The task is to find the biaxial strain in the (100) plane that brings the volume per atom of AlCuPt2 (P4/mmm) to 13.83 Å³. A deviation of up to 0.01 Å³ is accepted. We use PET-MAD-S 1.6 in UPET. The calculations can be done at -1, -0.5, 0, +0.5 and +1 % only.

The search begins at 0 %, with a result of 13.86 Å³.

A value that is too high calls for a change of setting. Since stretching a crystal usually gives it more volume, the change went toward -0.5 %. This gave 13.79 Å³. The search stops here with no match. The results for -0.5 % and 0 % enclose the target of 13.83 Å³, but neither is close enough. Of the two, 0 % is closer, with 13.86 Å³. A linear estimate puts the target at about -0.21 %.